### Finding a target surface energy among films that contain strontium

Among 13 films that contain strontium, which one has a surface energy of 1.098 J/m² (within 0.030 J/m²)? We compute candidates singly with MACE-MPA-0 in MACE. The table below lists the mean nearest-neighbour distance for each candidate, taken from earlier calculations.

\begin{tabular}{lrrr}
\hline
candidate & crystal structure & film & mean nearest-neighbour distance (Å) \\
\hline
SrIn2Pt(001) & Cmcm & 4.0 Å & 2.8698 \\
SrI2(100) & Pnma & 18.9 Å & 3.3366 \\
Sr2Pb3(100) & P4/mbm & 16.9 Å & 3.2694 \\
SrAl4(100) & I4/mmm & 8.8 Å & 2.7992 \\
SrPdAs(11-20) & P6\_3/mmc & 4.2 Å & 2.6075 \\
BaSrZrHfO6(100) & I-4 & 8.8 Å & 2.1507 \\
SrPd2As2(100) & I4/mmm & 8.7 Å & 2.6505 \\
SrZn2Si2(010) & Imm2 & 4.4 Å & 2.6478 \\
SrMg2As2(11-20) & P-3m1 & 4.4 Å & 2.6968 \\
SrCd2SbP(11-20) & P3m1 & 6.8 Å & 2.7905 \\
SrMn2P2(11-20) & P-3m1 & 7.5 Å & 2.4213 \\
SrTiO3(100) & I4/mcm & 8.3 Å & 2.0187 \\
SrLi4N2(110) & I4\_1/amd & 6.7 Å & 1.9946 \\
\hline
\end{tabular}

Earlier results for films that contain strontium show that those with a larger mean nearest-neighbour distance mostly have a lower surface energy. We use this to guide the choice.

SrLi4N2(110) comes first. Its surface energy is 1.371 J/m². We need a larger mean nearest-neighbour distance and take BaSrZrHfO6(100), with 2.1507 Å. It returns 1.107 J/m². The result satisfies the target 1.098 J/m², so the search ends here. It takes two runs.